The question here is at which share of Cd replaced by Mg the band gap of Cd6Te3Se2S (Cm) comes to 1.31 eV, to within 0.05 eV. Calculations with PBE in VASP 6.6.1 are used to find it. Only the following settings can be computed: 0, 16.7, 66.7, 83.3 and 100 %.

We begin at 100 %, which gives 1.83 eV. Too high at the first, end-of-range setting. That leaves settings on one side only. The next, 83.3 %, gives 1.39 eV.

The direction was right, but the target is not yet reached. Going on to 16.7 %, we obtain 0.53 eV. The target lies between the results at 16.7 % and 83.3 %, so we try 66.7 %, which lies between them. It gives 1.16 eV. Between 66.7 % and 83.3 % there is no further setting to try, and the target of 1.31 eV sits between their results without either one being close enough. We therefore report 83.3 %, whose result of 1.39 eV is the closer one. If the value changed linearly between the two, the target would be reached at about 78 %.